### Locating a wanted density among crystals of space group P3m1 that contain tantalum

Which of 14 crystals of space group P3m1 that contain tantalum has a density of 8.736 g/cm³, within 0.300 g/cm³? The density is calculated with PET-MAD-S 1.6 in UPET 0.3.1, one candidate at a time.

The table below gives the known mean atomic mass of each candidate.

```
candidate   mean atomic mass (u)
TaAl2W                       105
TaNb2Si3C6                    44
Ta2NbSiC4                     66
ZrTaNb4N6                     61
TaWC                         126
TaSi3C4                       39
Ta3VC2                       103
HfTaAl2                      103
Ti2Ta                         92
TaSbC2                        82
TiTaAl2                       71
ZrTaAl2                       82
HfTiTaN3                      75
Ta2VCN2                       75
```

For crystals of space group P3m1 that contain tantalum, earlier results indicate that the mean atomic mass and the density tend to rise together: a higher mean atomic mass mostly means a higher density. The choice of candidates follows this.

1. The first result is that of Ta2NbSiC4: 8.361 g/cm³.
2. The result lies below the target. The next candidate therefore has a higher mean atomic mass: TiTaAl2, at 71 u, which gives 6.986 g/cm³.
3. With TiTaAl2, the result moved in the wrong direction, so the mean atomic mass does not fully determine the outcome. The search continues from here. With the value too low, a candidate with a higher mean atomic mass follows. TaSbC2, whose mean atomic mass is 82 u, gives 7.962 g/cm³.
4. The last two results, joined by a straight line, point to a mean atomic mass of about 91 u. Running Ti2Ta (92 u), the nearest remaining, gives 8.806 g/cm³.

The crystal therefore meets the condition, and no further candidates need to be checked.